## A target band gap among crystals that contain carbon

Using HSE06@PBE in GPAW, we go through 15 crystals that contain carbon one at a time, looking for a band gap of 2.09 eV within 0.20 eV. Before these calculations, the crystal structures were relaxed with a different method, PBE.

For each candidate we already know the mean atomic mass, shown in the table below.

| candidate | mean atomic mass (u) |
|---|---|
| CO2 (Pna2_1) | 15 |
| Si4SnC5 (Cm) | 29 |
| SnC7 (P-43m) | 25 |
| CaCO3 (Pnma) | 20 |
| Ge3Pb2C5 (C2) | 69 |
| GeC3 (P-4m2) | 27 |
| Mg2SiCO6 (R32) | 18 |
| K2CaC2O6 (R-3m) | 22 |
| Lu3C2I (P-3m1) | 113 |
| Si3GeC4 (R3m) | 26 |
| Li2Be2CS (P4mm) | 13 |
| SiSnCO6 (P2) | 28 |
| BaMgC2O6 (R-3c) | 28 |
| Al2CS (R3m) | 25 |
| MgZrSeC (P3m1) | 52 |

Earlier results for crystals that contain carbon show that those with a higher mean atomic mass mostly have a smaller band gap. We use this to guide the choice.

We begin with Li2Be2CS, which gives 2.33 eV. Since the result is above the target, we pick CO2, with a higher mean atomic mass of 15 u. Result: 9.85 eV. The result for CO2 moved away from the target, against the rule of thumb, so the mean atomic mass is not all that counts. We carry on with the search. Since the result is above the target, we pick Lu3C2I, with a higher mean atomic mass of 113 u. Result: 1.18 eV. The value is too low. Going to a lower mean atomic mass, the next candidate is Ge3Pb2C5 at 69 u, giving 1.72 eV. Drawing a straight line through the two latest results, we expect the target near a mean atomic mass of 39 u. We take Si4SnC5 (29 u) and get 1.88 eV. Since the result is below the target, we pick GeC3, with a lower mean atomic mass of 27 u. Result: 2.26 eV. That is within the tolerance, so the search is over.